For ZrCl4 (P2/c), at which pressure does the lattice parameter b come to 7.0192 Å within 0.0300 Å? This is settled by PBE+D2 calculations in ABINIT 10.8.3. For reference, the available settings are 0, 1.5, 3 and 6 GPa, and no others.

The first run, at 0 GPa, gives 7.4827 Å. Current result too high. Physically, pressure usually shortens the lattice parameters. That points towards 1.5 GPa, which returns 7.1605 Å.

The last step went the right way but not far enough, so the next run is at 6 GPa, further on. It gives 6.8247 Å. By a linear estimate the target sits at about 3.4 GPa, so the next run is at the nearest available setting, 3 GPa. Result: 7.0120 Å. This meets the target of 7.0192 Å to within the tolerance, and the search ends.